### Setting the volume per atom of AlAg2Pt2As (P4mm) through the choice of biaxial strain in the (100) plane

We seek the biaxial strain in the (100) plane at which the volume per atom of AlAg2Pt2As (P4mm) reaches 16.89 Å³ within 0.01 Å³, using calculations with PBEsol in VASP 6.6.1. Computations were restricted to -1, -0.5, 0, +0.5 and +1 %.

A first run at 0 % gives 16.85 Å³. The current value is too low, and stretching a crystal usually gives it more volume. Accordingly, +1 % is tried next and yields 16.94 Å³. A linear estimate from the last two runs puts the target at about +0.44 %. The nearest setting available is +0.5 %, which gives 16.89 Å³. This lies within tolerance, so the search stops after three runs.